**Searching crystals that contain arsenic for a target density of states near the Fermi level**

The task is to find which of 10 crystals that contain arsenic has a density of states near the Fermi level of 0.27 states/eV per atom, within 0.02 states/eV per atom. The density of states near the Fermi level is computed with rVV10 in Quantum ESPRESSO, one candidate at a time.

Earlier calculations give the following values of mean nearest-neighbour distance for the candidates:

| candidate | structure | mean nearest-neighbour distance (Å) |
|---|---|---|
| AlB3As2N2 | Pmm2 | 1.6729 |
| SiPbAs2 | R3m | 2.5038 |
| ZrAs | rock salt | 2.7578 |
| B3As | Cm | 1.7633 |
| AlBAs2 | P-3m1 | 2.2107 |
| In2AsP | P4/mmm | 2.8420 |
| Bi3As | Cm | 2.9268 |
| B2AsN | P-3m1 | 1.7159 |
| MoAsBr | P-6m2 | 2.6615 |
| AlAs2P | P-3m1 | 2.4541 |

For crystals that contain arsenic, previous results indicate that the density of states near the Fermi level mostly rises with the mean nearest-neighbour distance: a larger mean nearest-neighbour distance tends to mean a higher density of states near the Fermi level. The choice of candidate follows this trend. First up is ZrAs, with a calculated density of states near the Fermi level of 0.53 states/eV per atom. That is above the target, so the next candidate should have a smaller mean nearest-neighbour distance: AlBAs2, whose mean nearest-neighbour distance is 2.2107 Å. It gives 0.37 states/eV per atom. According to a straight line through the two most recent results, the target corresponds to a mean nearest-neighbour distance of about 1.8688 Å. The candidate closest to this value is B3As, with 1.7633 Å, and it produces 0.28 states/eV per atom. This crystal falls within the tolerance of the target, so the search ends with it.